The aim is to find the biaxial strain in the (001) plane at which the density of GeO2 (rutile) reaches 5.85 g/cm³, within 0.01 g/cm³. This is determined by a series of PET-OMat-S calculations in UPET. Calculations are available only at the following settings: 0, +0.5, +1 and +1.5 %.

The initial setting is 0 %. This gives 5.93 g/cm³. The result up to this point is too high. Given that stretching a crystal usually lowers its density, the setting +1 % is examined next. It gives 5.85 g/cm³. This value satisfies the tolerance, and the search therefore ends.